The task is to find the strain along [001] under uniaxial stress at which HfPtSi (half-Heusler) has a density of 11.694 g/cm³, to within 0.005 g/cm³. The density is calculated with LAK in VASP. Keep in mind that the crystal can be computed at 0, +1, +2 and +3 % only.

We start at 0 %. The result is 11.762 g/cm³.

The value so far is too high. Since stretching a crystal usually lowers its density, the next setting to try is +1 %, which gives 11.727 g/cm³.

A linear estimate based on the last two runs gives about +1.9 %. Running at the nearest setting, +2 %, yields 11.692 g/cm³.

No more runs are needed, since this result is within the tolerance of the target.